# The Young's modulus of crystals with the cubic perovskite structure: a screening

Calculations with PET-MAD-S 1.6 in UPET 0.3.1, one candidate at a time, should find which of 13 crystals with the cubic perovskite structure has a Young's modulus of 33 GPa within 4 GPa. The table below lists the formation energy of every candidate, taken from earlier calculations.

| candidate | formation energy (eV/atom) |
|---|---|
| ZnTlF3 | -2.38 |
| CsCdF3 | -2.75 |
| RbMgF3 | -3.57 |
| CsHgF3 | -2.23 |
| RbHgCl3 | -1.38 |
| TlPbI3 | -0.76 |
| BaNaF3 | -3.64 |
| CsPbI3 | -1.32 |
| MgAuF3 | -2.40 |
| CsMgF3 | -3.48 |
| CsZnF3 | -2.77 |
| KBaF3 | -3.23 |
| TlHgCl3 | -0.91 |

Among crystals with the cubic perovskite structure, a higher formation energy mostly goes with a lower Young's modulus, as earlier results show. The search uses this to choose its candidates.

For CsCdF3, the first candidate, the calculated Young's modulus is 70 GPa. This is too high, so the next candidate has a higher formation energy: RbHgCl3, with -1.38 eV/atom. It gives 33 GPa. With this result, the search has found the crystal it needs.